The biaxial strain in the (010) plane at which CsRbBi2F8 (P2/m) attains a given strain normal to the plane

Which biaxial strain in the (010) plane brings the strain normal to the plane of CsRbBi2F8 (P2/m) to -0.796 %, within 0.080 %, was established by successive CHGNet 0.3.0 calculations with the chgnet package. Calculations are available only at -1, -0.5, +0.5 and +1 %, so the search is confined to these settings.

At -0.5 %, the initial run yields 0.364 %. It is known that a crystal that is stretched in a plane usually gets thinner across it. As the result so far was too high, the search continued with +0.5 %, yielding -0.391 %. According to a linear estimate from the last two runs, the target lies near +1.04 %. At +1 %, the nearest setting available, the calculation yields -0.776 %. This lies within the tolerance, and the search ended there.